To find the biaxial strain in the (0001) plane that gives AlN (wurtzite) a band gap of 6.14 eV within 0.02 eV, I ran a series of HSE06 calculations with Quantum ESPRESSO. The structures used here had previously been relaxed with LDA. I could run the calculations only at the following settings: -2.4, -1.6, -0.8 and 0 %.

At 0 %, the first calculation yielded 5.75 eV. Since the first result, taken at the outermost setting, was too low, only one direction was left to explore. The next run used -0.8 % and returned 5.93 eV. A linear estimate from the last two results puts the target near -1.73 %. I used the closest available setting, -1.6 %, which gave 6.10 eV. The change was in the right direction but too small. A run at -2.4 % gave 6.15 eV. The result meets the target of 6.14 eV within the tolerance, which ended the search after four runs.